Screening crystals of space group R3 for a chosen value of the Young's modulus

Calculations with SevenNet-l3i5 in SevenNet are used, one candidate at a time, to find which of 11 crystals of space group R3 has a Young's modulus of 100.3 GPa to within 6.0 GPa. Values of the mean nearest-neighbour distance, known from earlier calculations, are collected below for all candidates.

| candidate | mean nearest-neighbour distance (Å) |
|---|---|
| AlGaIn2O6 | 1.9810 |
| Co3NiO6 | 1.8882 |
| Sc2RuBiO6 | 2.0902 |
| TiZn2GeO6 | 1.9203 |
| Sc2GaInO6 | 2.0432 |
| AlGaIn2S6 | 2.4621 |
| Ti2RuBiO6 | 2.0286 |
| ScRuBi2O6 | 2.1402 |
| AlGaIn2Se6 | 2.6073 |
| Os4Si3Ge | 2.4174 |
| Zn6Se5S | 2.4361 |

Within crystals of space group R3, earlier results show that the Young's modulus is mostly lower where the mean nearest-neighbour distance is larger. This tendency guides the selection. First, Sc2RuBiO6 is calculated, giving a Young's modulus of 119.4 GPa. The result is too high, so the next candidate should have a larger mean nearest-neighbour distance: ScRuBi2O6, at 2.1402 Å, which gives 104.8 GPa. This crystal is therefore the one that was sought.